# Finding the strain along [001] under uniaxial stress that gives W3MoTe4Se4 (Pmm2) a desired band gap

Suppose we need the band gap of W3MoTe4Se4 (Pmm2) to be 1.08 eV, within 0.01 eV. Calculations with GLLB-SC in GPAW tell us which strain along [001] under uniaxial stress achieves this. All structures were first relaxed with PBE+D3(BJ) and then used as they were. Calculations are available only at the following settings: -3, -2, -1 and 0 %.

At 0 %, the first run gives 1.11 eV. Starting at the limit of the range, the first run gave too high a value. The remaining settings all lie on one side of it. Of these, -2 % comes next. Its run gives 1.05 eV. The last two runs, joined by a straight line, suggest about -1.0 %. We therefore try -1 %, the nearest available setting, which gives 1.08 eV. This is within the tolerance, so the search ends here after three runs.

To summarise the procedure, the runs are set out below in the order in which they were carried out.

```
strain (%)	band gap (eV)
0	1.11
-2	1.05
-1	1.08
```